## A target elastic constant C33 among crystals that contain hafnium

Among 11 crystals that contain hafnium, the aim is to find a crystal with an elastic constant C33 of 295.27 GPa, within 9.00 GPa. Each candidate is calculated in turn, using PET-OMat-S in UPET 0.3.1.

The following table gives the formation energy of the candidates, taken from calculations made earlier.

| candidate | structure | formation energy (eV/atom) |
|---|---|---|
| ZrHf3N4 | I4/mmm | −1.810 |
| HfTaRu4Si4 | P4/mmm | −0.529 |
| Hf4GaN3 | P6_3/mmc | −1.487 |
| HfCo3 | R-3m | −0.224 |
| HfTa2SiC2 | P3m1 | −0.614 |
| HfNb2C | P6_3/mmc | −0.310 |
| HfVN2 | P4/mmm | −1.376 |
| HfTaSi | P3_212 | −0.305 |
| ZrHf2WN4 | P-3m1 | −1.094 |
| ZrHf4CN4 | R3m | −1.665 |
| HfSiN2 | P4/mmm | −0.608 |

For crystals that contain hafnium, a higher formation energy has mostly been found together with a lower elastic constant C33 in earlier results. The search uses this to decide which candidate to calculate next.

The first calculation, for ZrHf4CN4, yields 398.00 GPa.

Since the result lies above the target, a crystal with a higher formation energy is taken next: ZrHf2WN4, at −1.094 eV/atom, which gives 490.69 GPa.

Contrary to the rule of thumb, ZrHf2WN4 lands further from the target, so the formation energy cannot be the only factor. The search goes on. With the last result too high, HfCo3 is chosen next for its higher formation energy of −0.224 eV/atom. Its calculation gives 277.26 GPa.

A linear estimate based on the last two results points to a formation energy of about −0.297 eV/atom, so HfTaSi, whose formation energy of −0.305 eV/atom is nearest among those left, is calculated next. It gives 300.19 GPa.

With this value the crystal meets the requirement, and no further candidates need to be calculated.